### Screening crystals of two elements by volume per atom

The question: which of 9 crystals of two elements has a volume per atom of 9.13 Å³, within 0.50 Å³? The volume per atom is calculated with PBE+D3 in ABINIT, for one candidate at a time.

The mean atomic mass of each candidate is known in advance. Here it is.

| candidate | mean atomic mass (u) |
|---|---|
| ZnO (wurtzite) | 41 |
| TiB2 (P6/mmm) | 23 |
| SnO (P4/nmm) | 67 |
| SnO2 (P4_2/mnm) | 50 |
| PbO (P4/nmm) | 112 |
| TiAs (zinc blende) | 61 |
| PdTe (NiAs type) | 117 |
| TaRu (P4/mmm) | 141 |
| MgB2 (P6/mmm) | 15 |

For crystals of two elements, earlier results link mean atomic mass and volume per atom. Where the mean atomic mass is higher, the volume per atom is mostly larger too. That steers the search. First up is ZnO, with a result of 12.15 Å³. The result is above the target. We move to MgB2, with a lower mean atomic mass of 15 u. Its result is 9.37 Å³. That matches 9.13 Å³. The search ends after two runs.